Finding the biaxial strain in the (100) plane that gives SnPb (F222) the wanted strain normal to the plane

This search looks for the biaxial strain in the (100) plane that brings the strain normal to the plane of SnPb (F222) to 0.80 %, within 0.07 %, using PBEsol in Quantum ESPRESSO 7.5. Runs are possible only at -1, -0.5, +0.5 and +1 %.

Starting at +1 %: -0.50 %. A crystal that is stretched in a plane usually gets thinner across it. With the current value too low, that points to -0.5 %, which gives 0.34 %. By a straight line through the last two points, the target lies at about -1.32 %. The run at -1 %, the closest setting available, gives 0.84 %. The search ends with this run, as the result lies within the tolerance.